## Screening of crystals that contain lanthanum for a target mean nearest-neighbour distance

Which of 17 crystals that contain lanthanum has a mean nearest-neighbour distance of 2.739 Å, within 0.040 Å, is determined by calculating the mean nearest-neighbour distance for one candidate at a time with PBE in GPAW 26.7.0.

For every candidate, the mean atomic mass is available in advance, as listed here.

| candidate | structure | mean atomic mass (u) |
|---|---|---|
| LaB12 | Fm-3m | 21 |
| La12AlGaAs2 | I4/mmm | 120 |
| LaAgO2 | R-3m | 70 |
| LaTlCdMoO6 | F-43m | 65 |
| LaScCo2Te2 | P-4m2 | 93 |
| LaMnCo | Imma | 84 |
| KLaIrO4 | I4mm | 62 |
| LaAu2Si2 | I4/mmm | 118 |
| LaRu2P2 | I4/mmm | 81 |
| KLaMgWO6 | F-43m | 48 |
| LaRhSi3 | I4mm | 65 |
| La2Be3AsP3 | P-6m2 | 53 |
| LaPt2Sn | P4/mmm | 162 |
| La2FeCoO6 | Fm-3m | 49 |
| RbLaS2 | R-3m | 72 |
| LaGa6Pd | P4/mmm | 83 |
| La4Se3S2O2 | Amm2 | 81 |

The choice is guided by earlier results for crystals that contain lanthanum, in which a higher mean atomic mass mostly came with a larger mean nearest-neighbour distance.

The search starts with LaRu2P2, which gives 2.522 Å. With the result too low, LaScCo2Te2 is calculated next, as its mean atomic mass of 93 u is higher. The value obtained is 2.718 Å. This is the crystal that was looked for. The search is concluded after two runs.